At which biaxial strain in the (001) plane would the in-plane stress of Sc3AlGaN5 (I4mm) come to 2.982 GPa, within 0.600 GPa? We answered this with r2SCAN runs in VASP. Runs were possible only at -1.5, -0.75, +0.75 and +1.5 %.

At +1.5 %, the first result was 5.680 GPa.
-0.75 % came next and gave -3.196 GPa. It was chosen because the value had been too high and more stretching needs more tensile stress.
Following a straight line through the previous two runs to about +0.82 %, we ran at the nearest setting, +0.75 %, and obtained 3.021 GPa.
It was within the tolerance, so the search stopped there.

The table below lists all runs described above, in the order in which they were made.

```
strain (%)	in-plane stress (GPa)
1.5	5.680
-0.75	-3.196
0.75	3.021
```